At which share of Te replaced by Se does the lattice parameter c of Te (P3_221) come to 5.42 Å, to within 0.04 Å? Calculations with PBEsol in GPAW are used to find out. Only the settings 0, 16.7, 66.7, 83.3 and 100 % can be run.

The first run, at 100 %, gives 5.13 Å.

Run 1 was made at an extreme setting. Its result falls short of the target, which leaves the settings on one side as the only candidates. 66.7 % follows and yields 5.41 Å.

This meets the target of 5.42 Å within the tolerance, and the search stops here.